Question: which biaxial strain in the (001) plane brings the density of Cu4Au3 (Imm2) to 14.36 g/cm³, within 0.02 g/cm³? Method: PBEsol in VASP 6.6.1. Calculations can be run at -2, -1, 0, +1 and +2 % and at no other settings.

The first run, at 0 %, gives 14.43 g/cm³. So far the result is too high. Since stretching a crystal usually lowers its density, the search moves to +2 %. The value there is 14.26 g/cm³.

By a straight line through the last two results, the target lies at about +0.8 %. +1 % is the nearest setting that can be used. It gives 14.35 g/cm³. That is within the allowed distance from 14.36 g/cm³. The search is complete.